## Selecting from films with (110) faces by electron affinity

Task: among 13 films with (110) faces, find one whose electron affinity is 0.9 eV, within 0.2 eV. The electron affinity comes from PBE calculations in GPAW, done one at a time. The structures come from an earlier relaxation with LDA.

The band gap of each candidate is known from earlier calculations:

| candidate | crystal structure | film | band gap (eV) |
|---|---|---|---|
| ZnSnP2(110) | I-42d | 3.9 Å | 1.171 |
| MgO(110) | zinc blende | 11.2 Å | 3.030 |
| CsCl(110) | CsCl type | 16.8 Å | 4.571 |
| ZnSnSb2(110) | I-42d | 4.4 Å | 0.482 |
| CsAg2Cl3(110) | – | 8 Å, Ag at the surface | 0.694 |
| ZrSnS4(110) | Imma | 5.1 Å | 0.991 |
| In3SbP2(110) | – | 12 Å, Sb at the surface | 0.417 |
| CsTl2Cl3(110) | – | 8 Å, Tl at the surface | 2.339 |
| GaPO4(110) | C222_1 | 14.5 Å | 4.324 |
| CaF2(110) | fluorite | 20.7 Å | 5.730 |
| InP(110) | – | 12 Å, P at the surface | 1.195 |
| Sn(110) | diamond | 11.8 Å, H-capped | 0.475 |
| In3AsP2(110) | – | 12 Å, As at the surface | 1.063 |

In films with (110) faces, as earlier results show, the electron affinity mostly falls as the band gap rises: a larger band gap goes with a smaller electron affinity. This guides the search.

1. For a start, ZnSnP2(110) is taken. Its electron affinity is 4.1 eV.
2. Since the value is too high, CsCl(110) is chosen next for its larger band gap, 4.571 eV. It gives 0.9 eV.

This crystal meets the target, which ends the search after two runs.